A worked search: mean nearest-neighbour distance across crystals of space group P-1

We have 11 crystals of space group P-1. We want one with a mean nearest-neighbour distance of 1.97 Å, give or take 0.04 Å. Each candidate is calculated in turn, using LDA in SIESTA 5.4.2.

To guide the choice, we use the mean atomic mass. It is known for all candidates, as listed below.

| candidate | mean atomic mass (u) |
|---|---|
| Y2Sc4AlInN8 | 38 |
| ZrHf2PtS8 | 75 |
| Pb2SeS | 131 |
| Zr2HfTiO8 | 45 |
| Sn5PbO8 | 66 |
| MoTe4Br | 114 |
| Zn3CdSe4O12 | 41 |
| ZnSn3O4 | 61 |
| Hf2SiGeO8 | 49 |
| HfSi2GeO8 | 36 |
| MnReS4 | 62 |

In earlier results for crystals of space group P-1, mean atomic mass and mean nearest-neighbour distance mostly rise together. So we pick candidates by their mean atomic mass. First up: ZrHf2PtS8. We get a mean nearest-neighbour distance of 2.46 Å. Above the target, so the next candidate should have a lower mean atomic mass. HfSi2GeO8, at 36 u, gives 1.80 Å. A linear estimate gives a mean atomic mass of about 46 u. We choose Zr2HfTiO8, whose mean atomic mass of 45 u is the closest remaining. The calculation gives 2.00 Å. This crystal is the one we were looking for.